### Locating the share of Sr replaced by Pb that yields a desired lattice parameter a for SrSe (rock salt)

We determine the share of Sr replaced by Pb at which SrSe (rock salt) attains a lattice parameter a of 6.13 Å to within 0.01 Å, using PET-OMAD-S in UPET 0.3.1. Runs can be carried out only at 0, 25, 50, 75 and 100 %, with no intermediate settings.

We start at 0 % and obtain 6.20 Å. The opening run at the edge of the range produced a value that is too high. With one side excluded, the search continues at 50 %, which yields 6.15 Å. The last two results, joined by a straight line, meet the target at roughly 70 %. At 75 %, the nearest setting, the calculation yields 6.13 Å. The result is close enough to the target of 6.13 Å, so no further runs are needed.